We want the share of Bi replaced by Sb at which the mean nearest-neighbour distance of ZrCoBi (half-Heusler) comes to 2.660 Å, give or take 0.003 Å, and we are finding it with PBEsol in VASP 6.6.1. We can carry out the calculations at 0, 25, 50, 75 and 100 %, and at no other settings.

The first run, at 100 %, gives 2.608 Å. A value that is too low from the very end of the range narrows things down to one side. Our next run therefore used 75 %, and it returned 2.610 Å. Since the last step was in the right direction but too short, we pushed on to 25 %, which gives 2.634 Å. We are heading the right way and need to go further, so the next run is at 0 %. It comes out at 2.659 Å. That is within the tolerance, so the search ends here after four runs.